Which of 13 point defects in crystals that contain chromium comes to a defect formation energy of 5.622 eV, give or take 0.100 eV? To find out, PBEsol calculations in VASP are run for one candidate at a time.

Earlier calculations have already provided the outward shift of the neighbours of every candidate, summarised in the table that follows.

```
candidate   crystal structure                                                       defect  mean outward shift of neighbours (Å)
CrB2                   P6/mmm                                 Cr vacancy, cell of 23 atoms                                 −0.04
Cr2FeS4                spinel                                  S vacancy, cell of 27 atoms                                  0.14
Ti3CrN4                P4/mmm            Cr-on-Ti antisite (site 2 of 2), cell of 32 atoms                                 −0.01
CrAsBr                    R3m            As-on-Br antisite (site 1 of 2), cell of 24 atoms                                 −0.23
Cr6CdGe                  Pm-3                          Ge-on-Cd antisite, cell of 32 atoms                                 −0.07
Cr2CoNiSb2                R3m  Co-on-Cr antisite (next to 1 Co and 3 Ni), cell of 24 atoms                                 −0.05
CrWB8                    C2/m                    B vacancy (site 3 of 4), cell of 29 atoms                                  0.04
Cr3Si                   Pm-3n                          Si-on-Cr antisite, cell of 32 atoms                                  0.01
Cr2Se3                    R-3                   Cr vacancy (site 3 of 3), cell of 29 atoms                                 −0.07
ZrCr2             cubic Laves                          Zr-on-Cr antisite, cell of 24 atoms                                  0.12
NbCr2MoN2                P4mm            Nb-on-Cr antisite (site 2 of 2), cell of 24 atoms                                  0.08
Li3CrO4                Pmn2_1                          Li-on-Cr antisite, cell of 32 atoms                                  0.20
ZnCr2O4                spinel                                 Cr vacancy, cell of 27 atoms                                  0.20
```

Earlier results for point defects in crystals that contain chromium show that those with a larger outward shift of the neighbours mostly have a higher defect formation energy, and this guides the choice of candidates. Starting with the Nb-on-Cr antisite in NbCr2MoN2, the calculation gives 0.255 eV. As the result is too low, the search moves to a larger outward shift of the neighbours and takes the Li-on-Cr antisite in Li3CrO4 (0.20 Å), which comes out at 5.581 eV. The result lies within the allowed deviation from the target, and this crystal ends the search.